Which share of Zn replaced by Cd gives ZnO (wurtzite) the right mean nearest-neighbour distance

So, for ZnO (wurtzite): which share of Zn replaced by Cd brings its mean nearest-neighbour distance to 2.08 Å, to within 0.01 Å? We'll work it out with HSE06, using the unnamed code. We can only run it at 0, 33.3, 66.7, 83.3 and 100 %, so those are the settings to pick from.

We start at 33.3 % and get 2.01 Å. We're under the target. To see which way things go, we try 66.7 %, and that gives 2.05 Å.

The last step went the right way but not far enough, so we go further, to 100 %. That gives 2.19 Å. Somewhere between 66.7 % and 100 % is where we want to be. At 83.3 %, which lies in that range, we get 2.10 Å. At this point there's nothing left to try: 66.7 % and 83.3 % are neighbours, 2.08 Å lies between their results, and both are outside the tolerance. The nearer one is 83.3 %, giving 2.10 Å. A linear estimate places the target at about 77 %.